# Finding a chosen gap between filled and empty levels in one of the tellurium-doped crystals that contain selenium

Candidates: 8 tellurium-doped crystals that contain selenium. Wanted: a gap between filled and empty levels of 0.602 eV, tolerance 0.020 eV. The gap between filled and empty levels is computed candidate by candidate with PBEsol in Quantum ESPRESSO 7.5. Earlier calculations give the change in volume per atom for every candidate. These values are listed here.

```
candidate   crystal structure                      defect  change in volume (%)
CdSe              zinc blende  Te-doped, cell of 32 atoms                 1.327
Cd3SeS2                  P3m1  Te-doped, cell of 36 atoms                 1.173
RbKSe3                     P1  Te-doped, cell of 30 atoms                 1.628
Cd6SeS5                    Cm  Te-doped, cell of 24 atoms                 2.788
CdHgSeS                  P3m1  Te-doped, cell of 36 atoms                 1.133
Zn3HgSe2S2               Pmm2  Te-doped, cell of 32 atoms                 2.456
Cd2SeS                   P3m1  Te-doped, cell of 36 atoms                 1.155
CsMo3Se3               P6_3/m  Te-doped, cell of 28 atoms                 1.494
```

Known trend for tellurium-doped crystals that contain selenium: change in volume per atom and gap between filled and empty levels mostly rise together. The choice of candidates follows this.

First: Te-doped CdSe. Result: 0.426 eV. That is too low. Next comes a crystal with a larger change in volume per atom: Te-doped RbKSe3, at 1.628 %. It gives 0.615 eV. The target was 0.602 eV. This crystal meets it. No further candidates are needed.